Tuning the in-plane stress of Ba2NbFeO6 (P4/mmm) by biaxial strain in the (001) plane

At what biaxial strain in the (001) plane does Ba2NbFeO6 (P4/mmm) have an in-plane stress of 3.0 GPa, within 0.6 GPa? PBEsol runs in VASP are used to find out. At -2, -1, +1 and +2 % a run is possible, and at no other setting.

At -2 %, the first result is -6.5 GPa. Because more stretching needs more tensile stress, a value that is too low calls for a move toward +1 %. There the result is 2.9 GPa. Here the search ends, since the result is within the tolerance.